From a set of 10 crystals that contain bismuth, a crystal with a band gap of 1.86 eV, within 0.07 eV, is to be found. For this, PBEsol calculations in GPAW 26.7.0 are carried out on one candidate after another. Prior to these calculations, the structures had been relaxed with r2SCAN.

Values of mean atomic mass, already available for each candidate, are as follows.

| candidate | structure | mean atomic mass (u) |
|---|---|---|
| ScAl2BiO6 | P-3m1 | 40.4 |
| LaAl2BiO6 | P-3m1 | 49.8 |
| PbBiSbTe4 | I-4m2 | 149.8 |
| GaPbBiTe4 | I-4m2 | 142.3 |
| Cd3BiSbAs2 | P-6m2 | 116.8 |
| Ca2Mg4Bi3Sb | P3m1 | 92.6 |
| Na3BiO4 | P2/c | 42.7 |
| YAl2BiO6 | P-3m1 | 44.8 |
| SnBi2Se4 | I-4m2 | 121.8 |
| K2SnBiAsS6 | P3 | 61.2 |

Earlier results show a trend for crystals that contain bismuth: those with a higher mean atomic mass mostly have a smaller band gap. Candidates are chosen with this in mind.

The first calculation concerns SnBi2Se4. Its band gap comes out at 0.00 eV. Since the value falls short of the target, the next candidate should have a lower mean atomic mass. The calculation for Na3BiO4, whose mean atomic mass is 42.7 u, gives 1.16 eV. The result lies below the target. Moving to a lower mean atomic mass, the next candidate is ScAl2BiO6 (40.4 u), which gives 1.85 eV. This satisfies the tolerance, so the crystal is the one sought. The search required three runs in total.